The target is an elastic constant C12 of 215 GPa, with a tolerance of 5 GPa. There are 11 crystals of space group P4/mmm to choose from. We calculate them one at a time, with rigid-ion Morse in LAMMPS 22 Jul 2025.

Before we start, let us look at what is known. Earlier calculations provide the volume per atom of each candidate. The table lists them.

```
candidate,volume per atom (Å³)
SrZnSn2O6,13.167
SrCaTi2O6,11.734
BaCaGe2O6,11.273
BaZrFe2O6,11.531
BaSrTiSnO6,13.112
Sr3Zr2SnO9,14.103
Sr3ZrTi2O9,12.938
BaTiAl2O6,10.742
SrZnO2,13.927
Sr2ZrSnO6,13.955
BaSr2Ge3O9,11.485
```

Here is a useful pattern from earlier results. Among crystals of space group P4/mmm, the elastic constant C12 is mostly lower when the volume per atom is larger. This guides the search.

The first candidate is BaTiAl2O6. Its elastic constant C12 comes out as 244 GPa. The value lies above the target. The next candidate should have a larger volume per atom. BaSr2Ge3O9 has 11.485 Å³, and it gives 161 GPa. By a straight line through the last two points, the target lies near 11.002 Å³ in volume per atom. BaCaGe2O6 (11.273 Å³) is nearest and gives 171 GPa. After three runs, the search has not found the crystal it was looking for. The search rule and the results so far both point to a volume per atom between 10.742 Å³ and 11.273 Å³. We checked the remaining candidates against this range. None of them falls inside it. For comparison, the closest result was 244 GPa, for BaTiAl2O6.